Sought: the biaxial strain in the (11-20) plane at which the in-plane stress of Mn2CoNiSb2 (R3m) reaches −1.468 GPa, within 0.300 GPa. This is answered by calculations with PBE in VASP 6.6.1. Calculations are possible at -1.6, -0.8, +0.8 and +1.6 % and at no other setting.

The first run is made at +0.8 %. Result: 1.484 GPa. The value so far is too high. Since more stretching needs more tensile stress, −1.6 % was run next. It gave −3.376 GPa. The last two runs, joined by a straight line, point to about −0.66 %. At −0.8 %, the nearest available, −1.617 GPa is obtained. This result lies within the tolerance, so no further runs are needed. Total: three runs.